The aim is to find the biaxial strain in the (001) plane at which the in-plane stress of CsK3Cl4 (Pm-3m) reaches -0.69 GPa, within 0.06 GPa. This is determined by calculations with PBE in CP2K 2026.2. The set of admissible settings is restricted to -1.6, -0.8, +0.8 and +1.6 %.

The first run, at +0.8 %, gives 0.27 GPa. With the value too high, the relation that more stretching needs more tensile stress determines the side on which to continue. The run at -1.6 % returns -0.66 GPa. The deviation from -0.69 GPa is within the tolerance. The search is therefore complete after two runs.